The in-plane stress of In5Cl9 (R-3c) as a function of biaxial strain in the (0001) plane

We seek the biaxial strain in the (0001) plane that brings the in-plane stress of In5Cl9 (R-3c) to -0.46 GPa. The tolerance is 0.09 GPa. Calculations use PBEsol in VASP 6.6.1. Calculations are available only at -2.4, -1.2, +1.2 and +2.4 %.

At +2.4 %, the result is 0.73 GPa. Because more stretching needs more tensile stress, a result that is too high points to -1.2 %. That setting gives -0.50 GPa. The result lies within the tolerance. The search ends after two runs.